We search among 10 crystals of space group Immm that contain cobalt for one with a density of states near the Fermi level of 0.313 states/eV per atom within 0.030 states/eV per atom, computing one candidate at a time with r2SCAN in VASP 6.6.1. A relaxation with PBE precedes these calculations and fixes the structures. For each candidate we already know the mean atomic mass, given below:

| candidate | mean atomic mass (u) |
|---|---|
| CoNi2Si6 | 38 |
| Co2NiSi6 | 38 |
| Co2MoB4 | 37 |
| Co3Cu2 | 61 |
| Co2IrSi6 | 53 |
| Co2PdSi6 | 44 |
| Co2RuSi6 | 43 |
| Al6Co | 32 |
| Co3Ir2 | 112 |
| Co2PtSi6 | 53 |

The choice follows a trend seen in earlier results for crystals of space group Immm that contain cobalt. Those with a higher mean atomic mass mostly also have a higher density of states near the Fermi level.

1. Candidate one is CoNi2Si6, which yields 0.132 states/eV per atom.
2. Too low. Next comes Co2IrSi6, with a higher mean atomic mass of 53 u. We obtain 0.310 states/eV per atom.

This crystal matches the target of 0.313 states/eV per atom, and the search stops after two runs.